Calculations with LDA in VASP are used to find, among 15 crystals that contain lead, a crystal whose electronic permittivity equals 7.162 to within 0.100. Only one candidate is calculated at a time. For each candidate, the band gap has been obtained in earlier calculations. These values are collected in the table below.

| candidate | structure | band gap (eV) |
|---|---|---|
| SrTi2PbO6 | Fm-3m | 1.86 |
| ZrTiPb2O6 | I4mm | 2.08 |
| Ba2ZrPbO6 | Fm-3m | 2.60 |
| Sr2ZrPbO6 | P4/mmm | 2.11 |
| Zr2SnPbO6 | Pmm2 | 1.49 |
| BaTi2PbO6 | I4mm | 1.79 |
| PbClF | half-Heusler | 3.59 |
| SnPbBi2O6 | R3 | 2.04 |
| SnPbO3 | P4mm | 1.44 |
| MgPbSe2 | P3m1 | 0.79 |
| Ca2ZrPbO6 | P4/mmm | 2.29 |
| SrHf2PbO6 | Fm-3m | 3.12 |
| Ba2ZrPbO6 | P4/mmm | 1.69 |
| ZrTiPb2S2O4 | I4mm | 1.19 |
| BaHf2PbO6 | I4mm | 3.42 |

The choice of the next candidate was guided by earlier results for crystals that contain lead, according to which the electronic permittivity mostly falls as the band gap rises.

A first calculation is performed for SrHf2PbO6 and yields an electronic permittivity of 5.575.

This result is too low, so a crystal with a smaller band gap is taken next: SnPbBi2O6, with a band gap of 2.04 eV. It gives 6.847.

From a linear estimate, a band gap of about 1.77 eV is expected to give the target. The calculation is therefore performed for BaTi2PbO6 (1.79 eV), the closest remaining candidate, giving 7.096.

As this value lies within the tolerance of the target, the search among the crystals was concluded with this candidate.